## Finding the biaxial strain in the (001) plane that gives VCuSeS (Pmm2) a chosen mean nearest-neighbour distance

At which biaxial strain in the (001) plane does the mean nearest-neighbour distance of VCuSeS (Pmm2) reach 2.289 Å, to within 0.001 Å? Calculations with PBEsol in GPAW 26.7.0 are used to find out. Runs are possible at -1, -0.5, 0, +0.5 and +1 % and at no other settings.

At 0 %, the starting point, the result is 2.292 Å.

So far the result is too high. Given that stretching a crystal usually moves its atoms apart, the setting on the side indicated is −0.5 %, and it yields 2.289 Å.

Since this is close enough to 2.289 Å, the search ends at this point.